To identify which of 14 crystals of space group P6_3/mmc reaches a maximum zone-centre phonon frequency without LO shift of 700.66 cm⁻¹, within 20.00 cm⁻¹, the candidates are calculated in turn with PBEsol in the unnamed code. The mean nearest-neighbour distance of each candidate is known from earlier calculations and is listed below.

```
candidate,mean nearest-neighbour distance (Å)
InSiPb,3.02
Ni3Sb,2.56
TiAg3,2.84
Nb2Al3Pt,2.61
AlW2N,2.32
CsYO2,2.39
LaAgO2,2.12
Sc2Ge,2.80
CaCuN,2.27
Zr2RuN,2.39
TiP,2.44
Sc2BiP,2.70
ZrNb2C,2.41
YbC6,1.61
```

The choice is guided by earlier results for crystals of space group P6_3/mmc, in which those with a larger mean nearest-neighbour distance mostly have a lower maximum zone-centre phonon frequency without LO shift.

The first candidate is TiP, for which a maximum zone-centre phonon frequency without LO shift of 427.26 cm⁻¹ is obtained. The value lies below the target. The next candidate, LaAgO2, has a smaller mean nearest-neighbour distance (2.12 Å) and yields 625.48 cm⁻¹. The result falls short of the target, and a candidate with a smaller mean nearest-neighbour distance is therefore chosen, namely YbC6 (1.61 Å). It yields 1505.21 cm⁻¹. No crystal was found. To reach 700.66 cm⁻¹, a mean nearest-neighbour distance between 1.61 Å and 2.12 Å would be required according to the results and the search rule, and no untried candidate has one. The value for LaAgO2, 625.48 cm⁻¹, came closest.